# Adjusting strain along [001] under uniaxial stress to reach a target volume per atom in NaTaO3 (cubic perovskite)

Target for this search: a volume per atom of 12.69 Å³ for NaTaO3 (cubic perovskite), within 0.03 Å³, set by choosing the strain along [001] under uniaxial stress. The runs are done with PBE in VASP 6.6.1. We can run the calculations at -3, -1.5, 0, +1.5 and +3 %, and at no other settings.

At 0 %, the first result is 12.61 Å³. Our value at this stage is too low, and stretching a crystal usually gives it more volume. The next setting is therefore +3 %, with a result of 12.89 Å³. Next, +1.5 % is chosen as the setting nearest to +0.9 %, where a straight line through the last two runs meets the target. It gives 12.75 Å³. At this point the search stops with no setting inside the tolerance. For the neighbours 0 % and +1.5 % the results enclose 12.69 Å³, and the nearer one is +1.5 %, with 12.75 Å³. Drawing a straight line between the two results gives about +0.9 % for the target.

Below, the runs described in this report are given in the order in which they were performed.

```
strain (%),volume per atom (Å³)
0,12.61
3,12.89
1.5,12.75
```